# Screening crystals of three elements by transverse speed of sound

Which crystal, of 12 crystals of three elements, reaches a transverse speed of sound of 2.649 km/s, within 0.070 km/s? Candidates are calculated singly with PET-OMat-S in UPET. Each candidate's mean nearest-neighbour distance is already known from earlier calculations, as listed below.

| candidate | structure | mean nearest-neighbour distance (Å) |
|---|---|---|
| MgPt2W | P4/mmm | 2.7908 |
| NiPtW | Imm2 | 2.6556 |
| Nb4CN3 | Pm-3m | 2.2343 |
| LiYGe | P6_3mc | 2.7182 |
| Ni3Ag4Mo | R3m | 2.6469 |
| NbVC2 | P-6 | 2.0632 |
| TaSi5C6 | P31m | 1.9094 |
| HfVNi4 | Pmmn | 2.4908 |
| Al2RhIr | P3m1 | 2.5326 |
| AlBSb2 | P-4m2 | 2.4441 |
| Hf3Si3N8 | R-3m | 1.9008 |
| ZrCoP | half-Heusler | 2.4644 |

Earlier results for crystals of three elements suggest that a larger mean nearest-neighbour distance usually comes with a lower transverse speed of sound. The search uses this. The first candidate is NbVC2, with a transverse speed of sound of 3.891 km/s. That is too high, so the next candidate has a larger mean nearest-neighbour distance: ZrCoP, at 2.4644 Å. It gives 3.644 km/s. Above the target. LiYGe has a larger mean nearest-neighbour distance, 2.7182 Å, and gives 3.380 km/s. The last result is too high. A larger mean nearest-neighbour distance points to MgPt2W (2.7908 Å), which gives 2.370 km/s. The search ends here without a match. Going by the results so far and the search rule, the wanted crystal should have a mean nearest-neighbour distance between 2.7182 Å and 2.7908 Å. None of the untried candidates falls in that range. The closest result was that of MgPt2W, at 2.370 km/s.